# Selecting among crystals of space group R3m by lattice thermal conductivity at 300 K

The aim here is to find which of 10 crystals of space group R3m has a lattice thermal conductivity at 300 K of 49.44 W/(m K) within 2.00 W/(m K), calculating the lattice thermal conductivity at 300 K with PET-OMAD-S+D3(BJ) in UPET for one candidate at a time.

The following table gives the known mean atomic mass of each candidate.

```
candidate   mean atomic mass (u)
AlGaIn2Sb4                   102
Zn5Te2Se2S                    77
ScAl2GaN4                     28
AlGa3P4                       45
GeSiC2                        31
AlGaIn2N4                     48
AlGaIn2As4                    78
Ga3AlAs4                      67
ScGaIn2N4                     50
AlGaIn2P4                     56
```

For crystals of space group R3m, previous results indicate that the lattice thermal conductivity at 300 K is mostly lower when the mean atomic mass is higher, and the search made use of this.

The first calculation, for Ga3AlAs4, gives a lattice thermal conductivity at 300 K of 27.14 W/(m K).

As the result falls short of the target, AlGaIn2P4, with a lower mean atomic mass of 56 u, is calculated next and gives 28.37 W/(m K).

Being too low, the result leads to AlGa3P4, a candidate with a lower mean atomic mass of 45 u. Its calculation gives 48.83 W/(m K).

The value is close enough to 49.44 W/(m K) to identify this crystal as the one sought, after three runs.